# Selection of crystals that contain gallium by band gap

Calculations with HSE06 in VASP 6.6.1 are used to search 8 crystals that contain gallium for a band gap of 3.471 eV, within 0.090 eV. One candidate is calculated at a time. The calculations were performed on structures that had been relaxed beforehand with PBE.

The mean atomic mass of each candidate is already known and is listed below.

| candidate | mean atomic mass (u) |
|---|---|
| AlGaCu2O4 (Pnnm) | 36 |
| YGa3B4O12 (R32) | 27 |
| GaInO3 (Pnma) | 47 |
| Al2Ga3SbAs4 (R3m) | 68 |
| Ga5As4P (I-4m2) | 68 |
| GaInCu2O4 (P-3m1) | 47 |
| Al4Ga2Sb3As2P (Pm) | 66 |
| Ga3AlN4 (P3m1) | 37 |

Among crystals that contain gallium, a higher mean atomic mass has in earlier results mostly gone with a smaller band gap. The choice of candidates is guided accordingly. A first calculation, for GaInCu2O4, gives 1.675 eV. To raise the result, the next crystal has a lower mean atomic mass: YGa3B4O12, at 27 u. Its calculation gives 6.342 eV. From a straight line through the previous two results, the target should lie at a mean atomic mass of about 39 u. The nearest remaining crystal, Ga3AlN4 at 37 u, gives 3.435 eV. This crystal matches the target of 3.471 eV within the tolerance. The search ends after three runs.